Matching a required Young's modulus among crystals of four elements

Among 15 crystals of four elements, which one reaches a Young's modulus of 346.03 GPa within 10.00 GPa? PET-OMat-S calculations in UPET test one candidate at a time.

The table gives the volume per atom of the candidates, known from earlier calculations.

| candidate | structure | volume per atom (Å³) |
|---|---|---|
| ZrHf2C2N | P2/m | 12.43 |
| Zr2NbCN2 | I4mm | 12.04 |
| MnFe2Ni8Pt | Pmm2 | 11.57 |
| MnFeCo3Pd3 | Amm2 | 13.18 |
| Ce4Cu2AgAu | Pmmm | 21.99 |
| ZnCu2GeSe4 | I-4 | 22.54 |
| Cd8TeSe4S3 | R3m | 29.21 |
| Mg2ZrSnS6 | R3 | 21.59 |
| Hf2TiV2N5 | Immm | 10.30 |
| Co2Ni2PdPt3 | Amm2 | 13.33 |
| Co3Ni2IrRu2 | Pmmm | 12.11 |
| Li2TaSbO6 | R-3 | 10.80 |
| RbKCo2F6 | Fm-3m | 14.32 |
| CrAl2FeGe2 | P-4m2 | 15.00 |
| Hf2Ta3CN4 | Cm | 11.30 |

The search is guided by a trend seen in earlier results for crystals of four elements: where the volume per atom is larger, the Young's modulus is mostly lower. The search starts with Cd8TeSe4S3, which gives 40.09 GPa. Since the value lies below the target, CrAl2FeGe2 is chosen next for its smaller volume per atom of 15.00 Å³. It yields 150.12 GPa. The value is too low. With a smaller volume per atom of 10.80 Å³, Li2TaSbO6 is next and gives 245.11 GPa. The result is too low. A crystal with a smaller volume per atom follows, Hf2TiV2N5 at 10.30 Å³, and gives 340.02 GPa. Hf2TiV2N5 meets the target with 340.02 GPa, after four runs.